### Setting the biaxial strain in the (0001) plane to obtain a given density for Al2NiAg (R3m)

Using PBE in VASP 6.6.1, we determine the biaxial strain in the (0001) plane at which Al2NiAg (R3m) attains a density of 5.957 g/cm³, to within 0.020 g/cm³. We compute this quantity only at -3, -1.5, 0, +1.5 and +3 %.

A first calculation at 0 % gives 6.073 g/cm³. The value so far is too high. Since stretching a crystal usually lowers its density, the next run uses +1.5 %, which gives 5.958 g/cm³. With this value inside the tolerance around the target of 5.957 g/cm³, the search concludes.